At which biaxial strain in the (001) plane does the density of TaCuS3 (Pnma) come to 5.45 g/cm³, within 0.01 g/cm³? Calculations with MACE-MPA-0 in MACE answer the question. For this question, the data set offers runs at 0, +0.5, +1 and +1.5 % and nowhere else.

We start at +1.5 % and obtain 5.38 g/cm³.

The current value is too low, and stretching a crystal usually lowers its density. The search therefore continues with +1 %, where it finds 5.42 g/cm³.

A straight line through the two latest runs hits the target at roughly +0.62 %. At +0.5 %, the nearest available setting, the result is 5.45 g/cm³.

This meets the target. The answer is +0.5 %, which gives 5.45 g/cm³.